At which share of Li replaced by Na does the lattice parameter a of LiCl (rock salt) come to 5.568 Å, within 0.020 Å? We answer this with PET-OMAD-S calculations in UPET 0.3.1. Runs are available at 0, 25, 50, 75 and 100 % and at no other setting.

The search begins at 75 %, which gives 5.500 Å.

The value lies below the target. With only one run, the direction is unclear, so a second run at 100 % follows and gives 5.610 Å.

Between 75 % and 100 %, two adjacent settings, the result passes through 5.568 Å. Neither setting comes within the tolerance, and the search ends here. 100 % lies closest with 5.610 Å. A straight line through both results meets the target at about 90 %.